The aim is to find the strain along [100] under uniaxial stress that brings the density of W2Si3Ge (C2/m) to 10.505 g/cm³, within a tolerance of 0.007 g/cm³. The calculations are carried out with PBEsol in GPAW. The accessible settings are limited to 0, +0.5, +1 and +1.5 %, and the answer is therefore confined to these values.

The initial run at +0.5 % returned 10.493 g/cm³. It is known that stretching a crystal usually lowers its density. As the present value is too low, the search moved to 0 %, which gave 10.528 g/cm³. No available setting gives a result within the tolerance. The two settings on either side of the target of 10.505 g/cm³ are 0 % and +0.5 %, and the closer of them is +0.5 %, which gave 10.493 g/cm³. Linear interpolation between their results indicates a setting of about +0.33 %.